# Crystals that contain cadmium: screening by band gap

11 crystals that contain cadmium. Looking for a band gap of 1.9 eV (within 0.1 eV). One calculation per candidate, mBJ in VASP 6.6.1. Geometry came from an earlier relaxation with PBEsol, not with the method used here. Each candidate's mean atomic mass is already available. Here it is.

```
candidate     structure  mean atomic mass (u)
Mg3Zn2CdO6         P3m1                    34
Cd2PbS3            Imm2                    88
Zn6Cd2TeSeS6         Pm                    64
In2CdS4          spinel                    67
ZnCd3Se4          P-43m                    90
Mg2ZnCdSe4         P4mm                    68
CdHg2Te3           P3m1                   149
MgCdO2            P-4m2                    42
HgCdSe2             R3m                   118
Mg3ZnCd4Te8       I-4m2                   101
ZnGa4CdO8         F-43m                    42
```

Earlier results on crystals that contain cadmium: as the mean atomic mass rises, the band gap mostly falls. A higher mean atomic mass usually means a smaller band gap. This guides which candidate to try.

Run 1 is Mg3Zn2CdO6. Its band gap comes out at 3.2 eV. Over target, so higher mean atomic mass next. Candidate Mg2ZnCdSe4, mean atomic mass 68 u. Result: 1.2 eV. Linear estimate: mean atomic mass near 56 u. Nearest remaining candidate is Zn6Cd2TeSeS6, at 64 u. Got 1.9 eV. The crystal we looked for is found. The search ends.